## Sc2CdSnO6 (P-6m2): adjusting pressure to reach a chosen mean nearest-neighbour distance

The question here is which pressure gives Sc2CdSnO6 (P-6m2) a mean nearest-neighbour distance of 2.061 Å, within 0.001 Å. We calculate the mean nearest-neighbour distance with MACE-MPA-0, using MACE 0.3.16. Our runs are limited to the settings 0, 3, 6 and 9 GPa.

The first run, at 0 GPa, gives 2.071 Å. The current value is too high, and pressure usually brings the atoms closer together. The next setting is therefore 3 GPa. It returns 2.061 Å. The result falls within the tolerance, so no further run is needed.